Which of 12 crystals that contain tungsten has a density of states near the Fermi level of 0.779 states/eV per atom, within 0.030 states/eV per atom? We calculate the density of states near the Fermi level for one candidate at a time, with r2SCAN in VASP.

Below is the volume per atom of each candidate, as found in earlier calculations.

| candidate | structure | volume per atom (Å³) |
|---|---|---|
| PtW2 | fluorite | 18.48 |
| NbAl6W | P4/mmm | 15.28 |
| VWN2 | Pmma | 9.41 |
| NbPtIrW5 | Pmm2 | 15.91 |
| ZrTi2WC4 | R-3m | 10.88 |
| TiW | Cmm2 | 16.23 |
| NbW6 | C2/m | 16.19 |
| Ti2TaW3 | P3m1 | 16.40 |
| TaNb2AlW4 | P4/mmm | 16.60 |
| WMo | Cmmm | 15.84 |
| WMo | CsCl type | 15.70 |
| Ti3W2MoSi3 | I4mm | 14.96 |

For crystals that contain tungsten, earlier results link volume per atom and density of states near the Fermi level. Where the volume per atom is larger, the density of states near the Fermi level is mostly higher too. This helps us pick candidates.

We start with ZrTi2WC4. The result is 0.244 states/eV per atom.

Too low. We need a larger volume per atom, so we take NbAl6W (15.28 Å³). It gives 0.387 states/eV per atom.

The result is too low. A crystal with a larger volume per atom should help. We choose PtW2, at 18.48 Å³, and get 1.204 states/eV per atom.

Linear estimate puts the volume per atom at about 16.82 Å³, so TaNb2AlW4 (16.60 Å³) is next. It gives 0.775 states/eV per atom.

That is close enough. TaNb2AlW4 gives 0.775 states/eV per atom, which matches the target of 0.779 states/eV per atom.